At what biaxial strain in the (0001) plane would the strain normal to the plane of Nb7Co6 (R-3m) reach 1.5 %, within 0.1 %? Calculations with PET-OMat-S in UPET were used to find out. Only a fixed set of settings was available for the simulations: -1.5, -0.75, +0.75 and +1.5 %.

A first calculation at −0.75 % yielded 0.7 %. The value so far was too low. Since a crystal that is stretched in a plane usually gets thinner across it, the next run used −1.5 %, which gave 1.4 %. That settled it. The result lay within the tolerance, and two runs had been enough.